**Looking among crystals that contain silicon for one with a given density**

Here the task is to pick, out of 13 crystals that contain silicon, one whose density is 2.40 g/cm³, within 0.20 g/cm³. Each candidate is run separately with LDA in SIESTA 5.4.2. For all candidates, the mean atomic mass is known beforehand:

```
candidate   structure  mean atomic mass (u)
CoNi3Si2       P2_1/m                  48.5
SiGe3O8          Immm                  31.2
SiPbAs2         I-42d                  96.3
TaVSiC            R3m                  68.0
Si2SnO6          C222                  30.1
Ir2Si        P6_3/mmc                 137.5
Nb2Si3GeC4        R3m                  39.1
AlSiPS           P3m1                  29.5
Co2PtSi6         Immm                  53.5
ZrSiC2           P3m1                  35.8
MoSi2          I4/mmm                  50.7
Zr5SiN6          C2/m                  47.4
CoNiSiGe       Pmc2_1                  54.6
```

The choice is guided by a trend seen in earlier results for crystals that contain silicon: a higher mean atomic mass mostly goes with a higher density.

1. Starting with TaVSiC, the result is 9.10 g/cm³.
2. Since the result is above the target, I picked Si2SnO6, with a lower mean atomic mass of 30.1 u, and got 3.21 g/cm³.
3. That is too high, so a crystal with a lower mean atomic mass comes next: AlSiPS, whose mean atomic mass is 29.5 u. It gives 2.39 g/cm³.

Close enough: this is the crystal that was wanted.